The aim here is to identify, among 11 arsenic-doped crystals, a crystal whose maximum gap near the Fermi level equals 1.6 eV within 0.1 eV. Candidates are calculated one after another with PBE in VASP.

Earlier calculations provide the change in volume per atom for every candidate, as given in the following table.

```
candidate  crystal structure                      defect  change in volume (%)
Y4MgZnSe8              F-43m  As-doped, cell of 28 atoms                  0.06
PbSe               rock salt  As-doped, cell of 32 atoms                 −0.74
C                    diamond  As-doped, cell of 54 atoms                  4.05
Al5GaN6                 P31m  As-doped, cell of 36 atoms                  4.77
Zn2SeS                 P-4m2  As-doped, cell of 32 atoms                  0.85
MgZnTe2                P-4m2  As-doped, cell of 32 atoms                 −1.46
Si11Sn                    Cm  As-doped, cell of 36 atoms                  0.00
BaSi2                   Pnma  As-doped, cell of 24 atoms                 −0.24
Mg2SeS                  P3m1  As-doped, cell of 32 atoms                  1.41
AlGaIn4P6                 Pm  As-doped, cell of 24 atoms                  0.97
Sr3SbN                 Pm-3m  As-doped, cell of 35 atoms                 −0.74
```

In earlier results for arsenic-doped crystals, the change in volume per atom and the maximum gap near the Fermi level mostly rise together, those with a larger change in volume per atom having a larger maximum gap near the Fermi level. This serves as a guide to the choice. The first calculation, for As-doped PbSe, gives a maximum gap near the Fermi level of 0.3 eV. Since the value falls short of the target, the next candidate should have a larger change in volume per atom. The choice falls on As-doped Mg2SeS (1.41 %), which gives 1.9 eV. A straight line through the last two results places the target at a change in volume per atom of about 1.01 %. Of the remaining candidates, As-doped AlGaIn4P6 comes closest, with 0.97 %, and gives 0.8 eV. The search concluded without a result after three runs. Taken together with the guiding criterion, the computed values indicate a change in volume per atom between 0.97 % and 1.41 % for the sought crystal, but no untried candidate lies within that range. Of the crystals studied, As-doped Mg2SeS came nearest, with 1.9 eV.